Goal: a maximum zone-centre phonon frequency without LO shift of 357.0 cm⁻¹, to within 8.0 cm⁻¹. The candidates are 10 crystals of space group P-3m1 that contain silicon. SevenNet-0 calculations in SevenNet 0.13.0 are run for one at a time. From earlier calculations, we already have the mean nearest-neighbour distance for each candidate:

```
candidate	mean nearest-neighbour distance (Å)
FeNi3Si2	2.341
Co2PdSi6	2.297
Co2RuSi6	2.324
HfMnIn2Si2	2.843
HfTiIn2Si2	2.791
HfNbIn2Si2	2.804
Co2PtSi6	2.304
Co2NiSi6	2.308
Si2Ge	2.380
K2Si2Ge2O7	1.884
```

For crystals of space group P-3m1 that contain silicon, earlier results help. When the mean nearest-neighbour distance is larger, the maximum zone-centre phonon frequency without LO shift is mostly lower. The choice follows this trend. The first candidate is FeNi3Si2. Its maximum zone-centre phonon frequency without LO shift comes out at 343.5 cm⁻¹. This falls short. A smaller mean nearest-neighbour distance should help, so Co2NiSi6 is tried. Its mean nearest-neighbour distance is 2.308 Å, its result 383.4 cm⁻¹. That is too high. So a crystal with a larger mean nearest-neighbour distance comes next: Co2RuSi6, whose mean nearest-neighbour distance is 2.324 Å. It gives 369.0 cm⁻¹. The search ends here without a match. From the results so far and the rule behind the search, the wanted crystal should have a mean nearest-neighbour distance between 2.324 Å and 2.341 Å. None of the untried candidates falls in that range. The closest result came from Co2RuSi6, at 369.0 cm⁻¹.